Worked example: searching crystals of three elements for a target Young's modulus

Here is a search problem. Which of these 11 crystals of three elements has a Young's modulus of 55.4 GPa to within 7.0 GPa? We answer it with SevenNet at the SevenNet-0 level, one candidate after another.

Earlier calculations give the volume per atom for each candidate, as listed here.

| candidate | structure | volume per atom (Å³) |
|---|---|---|
| Zn2SeS | R3m | 21.887 |
| AlGa3S6 | Cm | 19.594 |
| MnNi6Pt | Fm-3m | 11.645 |
| FeCo2Pb | Heusler | 14.029 |
| Co3IrSi4 | R3 | 11.672 |
| HfVO4 | R-3m | 10.026 |
| Ta2NbN3 | P3 | 11.603 |
| Ga3SbP2 | P3m1 | 23.297 |
| MgMnS2 | R3m | 22.573 |
| FeNiF4 | Cmmm | 12.146 |
| Na4GeO3 | Cc | 15.613 |

For crystals of three elements, earlier results show the volume per atom and the Young's modulus mostly moving in opposite directions, so a larger volume per atom suggests a lower Young's modulus. That guides our choice.

Our first calculation is for MnNi6Pt, and it gives a Young's modulus of 154.1 GPa.

Since the result exceeds the target, the next candidate has a larger volume per atom. This is AlGa3S6 (19.594 Å³), which gives 67.5 GPa.

A linear estimate from the last two results suggests a volume per atom of roughly 20.705 Å³. We take Zn2SeS, whose volume per atom of 21.887 Å³ is nearest, and get 68.5 GPa.

The result for Zn2SeS moved away from the target, against the rule of thumb. So the volume per atom is not all that counts here. Since the result exceeds the target, the next candidate has a larger volume per atom. This is MgMnS2 (22.573 Å³), which gives 51.3 GPa.

So this crystal is the one we were looking for.